We want to find the thickness of a film with (010) faces at which TiSi2 (Immm) has a mean nearest-neighbour distance of 2.6103 Å, to within 0.0010 Å, using PBE calculations in the unnamed code. Calculations are available only at the following settings: 5.1, 8.5, 11.9 and 15.4 Å.

At 15.4 Å, the first run gives 2.6291 Å. Starting at the limit of the range, the first run gave too high a value. The remaining settings all lie on one side of it. Of these, 11.9 Å comes next. Its run gives 2.6269 Å. The last step went the right way but not far enough, so we go on to 8.5 Å, which gives 2.6098 Å. Since this agrees with 2.6103 Å within the tolerance, the search is complete after three runs.